The aim is to find which of 10 crystals that contain calcium has a density of 1.15 g/cm³ to within 0.10 g/cm³. Candidates are taken one at a time and calculated with PBEsol in VASP 6.6.1.

The mean atomic mass is known beforehand for all candidates and is given in the following table.

```
candidate         structure  mean atomic mass (u)
Ca3Mg                 P-6m2                 36.13
CaScBr5                  P1                 69.22
CaCu2S2               P-3m1                 46.26
CaO             zinc blende                 28.04
CaAgI3     cubic perovskite                105.73
CaF3                 I4/mmm                 24.27
CaSiH6                 I4/m                  9.28
CaClF                P4/nmm                 31.51
CaSiH6                   P1                  9.28
SrCa3            Cu3Au type                 51.96
```

Among crystals that contain calcium, a higher mean atomic mass mostly goes with a higher density, according to earlier results. This guided which candidate to try next.

We start with CaScBr5, which gives 3.50 g/cm³.

To bring the value down, we take CaSiH6 (I4/m), which has a lower mean atomic mass (9.28 u). This gives 1.17 g/cm³.

This is within the tolerance of the target value, so this crystal is the one we wanted and no further candidates need to be checked.